We calculate the ionisation energy of 16 films with (010) faces one after the other with PBEsol in VASP, until a value lies within 0.1 eV of 5.7 eV.

The candidates and their mean nearest-neighbour distances, as obtained in earlier calculations, are as follows.

| candidate | crystal structure | film | mean nearest-neighbour distance (Å) |
|---|---|---|---|
| Ag2O3(010) | Fdd2 | 12.8 Å | 1.9696 |
| YSc2AlInN5(010) | Imm2 | 4.6 Å | 2.1551 |
| Cd2Pb3Se5(010) | C2/m | 12.0 Å | 2.7939 |
| AlIn2Sb3(010) | Imm2 | 20.3 Å | 2.7228 |
| Al2GaInSb2P2(010) | Cm | 10.4 Å | 2.4562 |
| ZnCd2Te3(010) | Imm2 | 20.2 Å | 2.6856 |
| Cd2SnO4(010) | – | 10 Å, Cd at the surface | 2.1023 |
| BiSbSe3(010) | Cc | 14.9 Å | 2.6846 |
| Al3SbPN(010) | Cm | 7.3 Å | 2.0733 |
| Ga4Sb2AsP(010) | Cm | 10.3 Å | 2.4421 |
| SiO2(010) | Pna2_1 | 14.1 Å | 1.6027 |
| KSeCN(010) | Pbcm | 6.7 Å | 1.7276 |
| LaTaO4(010) | Cmc2_1 | 7.3 Å | 2.0179 |
| SiGeO4(010) | Cmmm | 12.3 Å | 1.7973 |
| IrSbTe(010) | Pca2_1 | 12.8 Å | 2.5952 |
| AlGa2In2P5(010) | Imm2 | 4.0 Å | 2.3363 |

Among films with (010) faces, a larger mean nearest-neighbour distance has mostly gone with a lower ionisation energy in earlier results, and the search uses this as a guide.

The search begins with SiO2(010), which gives 8.0 eV.

Above target, so the search moves to AlGa2In2P5(010), with a larger mean nearest-neighbour distance (2.3363 Å), and obtains 5.4 eV.

The last two results, on a straight line, place the target near a mean nearest-neighbour distance of 2.2517 Å. We take YSc2AlInN5(010), the closest of the rest at 2.1551 Å, and obtain 3.8 eV.

The result for YSc2AlInN5(010) departs from the expected trend, which shows that the mean nearest-neighbour distance is only a rough guide. The search proceeds. To bring the value up, KSeCN(010) is chosen for its smaller mean nearest-neighbour distance of 1.7276 Å. It yields 5.7 eV.

With this result the crystal in question is found, after four runs.